**Selecting a crystal with a prescribed effective electron mass from crystals that contain zirconium**

This section searches 9 crystals that contain zirconium for an effective electron mass of 1.53 mₑ, with a tolerance of 0.04 mₑ. Each candidate is calculated in turn with PBEsol using VASP 6.6.1. All calculations start from structures relaxed beforehand with PBE. Earlier calculations give the minimum direct gap of each candidate, listed in the following table.

```
candidate  structure  minimum direct gap (eV)
ZrGe2N4          R3m                    0.752
Zr3Si3N8        R-3m                    1.485
Zr3GeO8        P-4m2                    0.962
Ba2ZrPbO6     P4/mmm                    1.535
Y2ZrHgO6      P2_1/c                    2.375
ZrHfO4            Pc                    4.157
Sr2ZrSnO6       C2/m                    3.751
ZrGeO4        P2_1/m                    3.835
ZrSn2PbO6     P4/mmm                    1.330
```

The choice of candidates is guided by earlier results for crystals that contain zirconium, in which a larger minimum direct gap mostly coincides with a larger effective electron mass.

1. First, ZrGe2N4 is calculated, giving an effective electron mass of 0.13 mₑ.
2. Too low a value calls for a larger minimum direct gap, so ZrHfO4 (4.157 eV) follows. It gives 1.54 mₑ.

This crystal matches the target 1.53 mₑ, so the search stops here after two runs.